Of 13 crystals that contain arsenic, which reaches a minimum direct gap of 3.07 eV, within 0.07 eV? Calculations with LAK in VASP 6.6.1 answer this, one candidate at a time. All calculations used structures relaxed earlier with PBE. The following table gives the known mean atomic mass of each candidate.

| candidate | structure | mean atomic mass (u) |
|---|---|---|
| Al3In3As5P | P3m1 | 69.2 |
| Al2Ga2SbAs3 | R3m | 67.5 |
| Al3Ga2AsP4 | R3m | 41.9 |
| In2AsP | P-4m2 | 83.9 |
| Al5In2As5P2 | R3m | 57.2 |
| Al5SbAs3P | R3m | 51.2 |
| Ga4InAs5 | R3m | 76.8 |
| Al3Ga2As5 | R3m | 59.5 |
| Ga4In2As3P3 | P3m1 | 68.9 |
| Al2InSbAs2 | Cm | 73.4 |
| AlGaIn2As4 | Pm | 78.3 |
| OsAs2 | Pnnm | 113.4 |
| Al5AsP4 | R3m | 33.4 |

Among crystals that contain arsenic, those with a higher mean atomic mass have mostly had a smaller minimum direct gap in earlier results, and the search uses this. The first candidate is Al3In3As5P, with a minimum direct gap of 1.39 eV. The value falls short of the target, so the next candidate has a lower mean atomic mass. Al5AsP4, at 33.4 u, gives 3.08 eV. This is within the tolerance, and the search stops at this crystal after two runs.